One at a time, 14 crystals of space group R-3m are calculated with PET-OMat-S in UPET until one has an elastic constant C33 of 254 GPa, within 10 GPa.

From earlier calculations, the candidates have the following values of volume per atom.

```
candidate,volume per atom (Å³)
MnFe2Ni12Pt,11.4
YSc2Al2N5,10.9
ZnFe2Co4Si,11.3
Ta4Fe2IrOs,15.6
Zr2Hf3N5,11.8
Ru6SiGe,14.0
Mg3AlSi8,19.1
CaPt4O8,15.0
Al5Ni2,14.2
Sc5Al2N7,10.7
Ti2NiRuSi2,15.5
GdInN2,14.3
InCo3PbS2,16.5
Co2Ni2Ru,11.6
```

For crystals of space group R-3m, earlier results link a larger volume per atom with a lower elastic constant C33 in most cases. That trend steers the choice of candidate.

Starting with Sc5Al2N7, the result is 455 GPa.

Since the value is too high, CaPt4O8 is chosen for its larger volume per atom of 15.0 Å³. Its result is 66 GPa.

Below the target, so the search moves to a smaller volume per atom. YSc2Al2N5, with 10.9 Å³, gives 426 GPa.

Too high. The next candidate should have a larger volume per atom, so GdInN2 (14.3 Å³) is tried. It gives 239 GPa.

Linear estimate from the last two results: a volume per atom of about 14.0 Å³. The closest remaining candidate is Ru6SiGe, at 14.0 Å³. It gives 319 GPa.

Above the target, so the search moves to a larger volume per atom. Al5Ni2, with 14.2 Å³, gives 251 GPa.

Having found the crystal that meets the target, the search stops after six runs.